# A worked search: matching a target maximum zone-centre phonon frequency without LO shift among crystals of two elements

The task is to pick, from 13 crystals of two elements, the one whose maximum zone-centre phonon frequency without LO shift is 294 cm⁻¹ within 20 cm⁻¹. We work through the candidates one by one, using AM05 in SIESTA.

Before we start, it helps to look at the bulk modulus of each candidate, which is known from earlier calculations.

| candidate | bulk modulus (GPa) |
|---|---|
| PbS (rock salt) | 56 |
| SrLa (R-3m) | 22 |
| WN (WC type) | 414 |
| InN (zinc blende) | 123 |
| InAs (wurtzite) | 54 |
| NbN (WC type) | 335 |
| YS (rock salt) | 102 |
| SiO2 (rutile) | 286 |
| TaC (rock salt) | 354 |
| NiSb (NiAs type) | 129 |
| NaCd3 (Cu3Au type) | 40 |
| GaAs (wurtzite) | 66 |
| AlN (wurtzite) | 199 |

Earlier results for crystals of two elements show that those with a higher bulk modulus mostly have a higher maximum zone-centre phonon frequency without LO shift. We can use this to guide our choice.

To begin, we take NbN, which gives 544 cm⁻¹. We are above the target, so we go to AlN, whose bulk modulus of 199 GPa is lower. This gives 718 cm⁻¹. For AlN the value went the wrong way, which the rule of thumb did not predict. This shows the bulk modulus is only part of the story, and the search continues. To bring the value down toward the target, we try SrLa, with a lower bulk modulus of 22 GPa. The result is 112 cm⁻¹. A linear estimate from the last two results suggests a bulk modulus of about 75 GPa. Among the crystals still left, GaAs is nearest, at 66 GPa. Its result is 267 cm⁻¹. Since the value falls short, we look for a higher bulk modulus. YS has 102 GPa, and its result is 298 cm⁻¹. This crystal matches the target closely enough, and the search is complete.